Which biaxial strain in the (001) plane brings the volume per atom of Al2GaSb2As (Imm2) to 27.387 Å³, give or take 0.020 Å³? The answer comes from r2SCAN calculations in VASP. At present, the runs are limited to 0, +0.5, +1 and +1.5 %.

At +1.5 %, the starting run gives 27.514 Å³.

The value so far is too high. Since stretching a crystal usually gives it more volume, the next run uses +0.5 %, which gives 27.232 Å³.

The last two runs, joined by a straight line, point to about +1.05 %. The nearest setting available is +1 %, and it gives 27.374 Å³.

This is within the tolerance, so the search ends here.